Here the question is which of 10 crystals of space group Cm that contain oxygen reaches a band gap of 1.517 eV within 0.100 eV, answered by calculating one candidate at a time with r2SCAN+rVV10 in the unnamed plane-wave code. From earlier calculations, the formation energy is already known for every candidate. These values are collected below.

```
candidate  formation energy (eV/atom)
Y2TiSiO7                      -3.5953
Y2HfSiO7                      -3.6416
La3LuO6                       -3.7359
AgCNO                         -0.2748
CrW2MoO12                     -2.0338
Y2SiGeO7                      -3.2143
W3Te5O                        -0.3075
MgSn3O4                       -1.5497
Y2ZrSiO7                      -3.6225
CuCNO                         -0.3017
```

Earlier results for crystals of space group Cm that contain oxygen show that those with a higher formation energy mostly have a smaller band gap. This trend guided the choice of candidates.

1. First in line is Y2ZrSiO7, yielding 5.108 eV.
2. The value lies above the target. The search therefore moves to W3Te5O, whose formation energy of -0.3075 eV/atom is higher, and obtains 0.925 eV.
3. Below target. Next is CrW2MoO12, chosen for its lower formation energy (-2.0338 eV/atom), with the result 1.503 eV.

Hence this crystal is the one being looked for, and no further candidates need to be examined.